Among 8 crystals that contain lead, we seek a crystal whose band gap equals 3.296 eV to within 0.100 eV. Candidates are calculated one after the other with r2SCAN, using VASP 6.6.1. The crystal structures had previously been relaxed with PBE.

Known values of the mean atomic mass for the candidates are as follows.

| candidate | structure | mean atomic mass (u) |
|---|---|---|
| YZnPb | Imma | 120.50 |
| Ge3SnPb2 | I-4m2 | 125.17 |
| NbInPb2O6 | P4/mmm | 71.81 |
| SrTiSnPbO6 | F-43m | 55.74 |
| CsPbBr3 | cubic perovskite | 115.96 |
| GePbO4 | Cmmm | 57.30 |
| ScPb2SbO6 | Imm2 | 67.71 |
| HgPbO2 | Pmma | 109.95 |

Within crystals that contain lead, those with a higher mean atomic mass have in earlier results mostly shown a smaller band gap. The next candidate is chosen with this in mind.

1. The search begins with CsPbBr3. Its band gap is 2.181 eV.
2. Since the value is too low, the search moves to a lower mean atomic mass and takes HgPbO2 (109.95 u), which yields 0.000 eV.
3. Against the expected tendency, HgPbO2 lies further from the target than the previous candidate. The mean atomic mass is thus not the only factor, and the search goes on. Since the value is too low, the search moves to a lower mean atomic mass and takes SrTiSnPbO6 (55.74 u), which yields 3.305 eV.

The crystal sought has thereby been found, after three runs in total.